Searching among crystals of space group R3m for a given transverse speed of sound

This search runs through 13 crystals of space group R3m to find a transverse speed of sound of 3.676 km/s, allowing 0.080 km/s. Calculations with PET-OMat-S+D3(BJ) in UPET are done for one crystal at a time.

The mean atomic mass of each candidate is already known and is listed below.

\begin{tabular}{lr}
\hline
candidate & mean atomic mass (u) \\
\hline
GaAlAs2 & 62 \\
GaAlP2 & 40 \\
In2AsP & 84 \\
AlGa2In2P5 & 55 \\
Al2AsP & 40 \\
ZnCdSe2 & 84 \\
B4AsP3 & 26 \\
ZnBe3Te2S2 & 51 \\
AlInBiAs & 106 \\
Ga3In2N5 & 51 \\
Al4AsP3 & 34 \\
AlGa4P5 & 46 \\
GaAlSb2 & 85 \\
\hline
\end{tabular}

Earlier results for crystals of space group R3m show that those with a higher mean atomic mass mostly have a lower transverse speed of sound. This guides the choice.

The search starts with ZnBe3Te2S2, which gives 3.084 km/s.

This is too low, so a crystal with a lower mean atomic mass is next: Al2AsP, with 40 u. It gives 3.712 km/s.

The result matches the target of 3.676 km/s within the tolerance. This crystal is the one looked for.